The question was at which biaxial strain in the (001) plane the mean nearest-neighbour distance of CdTe (zinc blende) comes to 2.7740 Å, within 0.0004 Å. We answered it with LDA calculations in GPAW. No setting other than 0, +0.5, +1 and +1.5 % is accessible to the calculations.

The initial run at 0 % resulted in 2.7653 Å. So far the result is too low. It is known that stretching a crystal usually moves its atoms apart. The search therefore moves to +1 %. There the value is 2.7712 Å. A straight line through the last two runs reaches the target at about +1.47 %. The nearest available setting is +1.5 %, which gave 2.7742 Å. This lies within the tolerance of the target value. No further runs are needed.